For NiSe (NiAs type), the pressure required to bring the lattice parameter a to 3.618 Å, within 0.003 Å, was established by a series of r2SCAN calculations with GPAW 26.7.0. Only the settings 0, 2.5, 5 and 7.5 GPa could be sampled in the calculations.

A first run at 0 GPa gave 3.655 Å. The value obtained so far was too high. Since pressure usually shortens the lattice parameters, the search moved to 5 GPa, which gave 3.616 Å. With this value, the target is reproduced within the tolerance, and the search was terminated.